**Searching among films that contain calcium for a crystal with a chosen work function**

Calculations at the PBE level in the unnamed plane-wave code are used here to find, one by one, which of 13 films that contain calcium has a work function of 3.891 eV, within 0.050 eV. From earlier calculations, mean nearest-neighbour distance is already known for each candidate:

| candidate | crystal structure | film | mean nearest-neighbour distance (Å) |
|---|---|---|---|
| CaLaZr2Si4(010) | – | 8 Å, La at the surface | 2.6468 |
| BaCaGa4P4(11-20) | P-3m1 | 5.9 Å | 2.4775 |
| Ca3Al2GaSb(100) | Imm2 | 8.6 Å | 2.8487 |
| CaAg4Bi2(10-10) | R-3m | 4.2 Å | 2.8755 |
| CaSiGe(11-20) | R3m | 5.9 Å | 2.6345 |
| Sr8Ca4As6O3(100) | – | 7 Å, Ca at the surface | 2.7428 |
| CaSb2(010) | P2_1/m | 8.6 Å | 3.0087 |
| Ca3Cu2Cl2O4(101) | I4/mmm | 11.4 Å | 2.2159 |
| Ca2InN(001) | Cmcm | 12.5 Å | 2.5219 |
| BaCa5(010) | C2/m | 12.0 Å | 3.9390 |
| CaEu(11-20) | WC type | 9.7 Å | 3.8620 |
| CaLaCu4Ge4(010) | C2/m | 6.3 Å | 2.5660 |
| CaCoCu4O6(100) | – | 8 Å, Ca at the surface | 1.9225 |

Guiding the choice is a rule from earlier results for films that contain calcium: as mean nearest-neighbour distance rises, work function mostly falls. A first calculation on Ca2InN(001) yields 3.203 eV. Since the result is too low, CaCoCu4O6(100) is chosen next for its smaller mean nearest-neighbour distance of 1.9225 Å, and it gives 4.045 eV. From the last two results, a straight line points to a mean nearest-neighbour distance of about 2.0321 Å. Closest to that is Ca3Cu2Cl2O4(101), with 2.2159 Å, which gives 5.114 eV. This moved away from the target. Clearly mean nearest-neighbour distance is not the only factor, as Ca3Cu2Cl2O4(101) shows, and the search continues. Since the result is above the target, BaCaGa4P4(11-20) is chosen next for its larger mean nearest-neighbour distance of 2.4775 Å. Its result is 3.901 eV. That matches 3.891 eV closely enough, so the search stops after four runs.